### Search over biaxial strain in the (11-20) plane for a given band gap of Al2AsP (P3m1)

The question addressed here is which biaxial strain in the (11-20) plane gives Al2AsP (P3m1) a band gap of 1.7 eV, to within 0.1 eV. Runs are carried out with HSE06@PBE in GPAW 26.7.0. Note on method: the structures were relaxed with PBEsol ahead of, and independently of, the calculations reported here. The available runs are restricted to -4.5, -3, -1.5 and 0 %.

The first run, at 0 %, gives 2.3 eV. The first run was made at one end of the range of settings, and its value came out too high. Only settings on one side of it therefore remain, so -3 % was run next, giving 1.7 eV. This is within tolerance of the target, so the search ends here.